Using HSE06 as run in VASP, calculations are performed for Si2GeO6 (C2) at several values of the biaxial strain in the (001) plane until its band gap lies within 0.004 eV of 6.809 eV. All structures entering these calculations had previously been relaxed with r2SCAN. It should be kept in mind that the runs are restricted to the settings -1, -0.5, 0, +0.5 and +1 %.

Starting at -1 %, the calculation returns 6.839 eV.

The search began at one of the two extreme settings, and the value obtained there was too high. This leaves only the settings on a single side as options, and 0 % was run next. It gave 6.800 eV.

With the target somewhere between the values at -1 % and 0 %, the search continues at -0.5 %, where the result is 6.820 eV.

The target of 6.809 eV lies between the results for -0.5 % and 0 %, which are neighbouring settings, yet neither result falls within the tolerance. The closest is 0 %, with 6.800 eV. A straight line between the two results reaches the target at about -0.23 %.